The aim of this series of runs is to find the pressure at which the lattice parameter c of Zr4As4C (I4/mmm) reaches 21.495 Å, within 0.040 Å. Each run is a PBEsol calculation in GPAW 26.7.0. Calculations in this data set can be run only at 0, 1.5, 3 and 6 GPa, and no intermediate settings are available.

Starting at 3 GPa, the value obtained is 21.085 Å. The result up to here was too low. Given that pressure usually shortens the lattice parameters, the appropriate next setting was 0 GPa, and it gave 21.518 Å.

With this the search was complete, since the result is within the tolerance. By interpolation between the calculated points, the value would be exactly 21.495 Å at about 0.16 GPa.